For a set of 10 films with (010) faces, a candidate with an electron affinity of 4.15 eV, within 0.05 eV, was sought. The calculations were performed with GPAW 26.7.0 and PBEsol, one candidate at a time.

The following table lists the candidates together with their band gap, taken from earlier calculations.

```
candidate         crystal structure                    film  band gap (eV)
Si5Ge(010)                     Imm2        17.4 Å, H-capped          0.709
CuAgSnSe3(010)                   Cm                   6.2 Å          0.156
Sc2Sb2Te5Se(010)                 Cm                   8.0 Å          0.323
Cd3HgTe4(010)                    Cm                  11.5 Å          1.207
Ga5InAs6(010)                    Cm                  12.2 Å          0.805
MgCd2HgSe4(010)                  Cm                   6.4 Å          1.516
AgAuSe2(010)                      –  8 Å, Ag at the surface          0.175
Zn5HgTe6(010)                    Cm                  13.0 Å          1.335
ZrHfO4(010)                       –   7 Å, O at the surface          3.487
PtGeO3(010)                      Cc                   5.9 Å          0.408
```

For films with (010) faces, earlier results indicate that the electron affinity is mostly smaller when the band gap is larger. This relation was applied in selecting the candidates.

A value of 4.55 eV was obtained for the first candidate, Sc2Sb2Te5Se(010).

A crystal with a larger band gap was required, since the result was too high. For Ga5InAs6(010), with 0.805 eV, the calculation yielded 4.14 eV.

With this value, the crystal sought was found, and no further candidates were examined.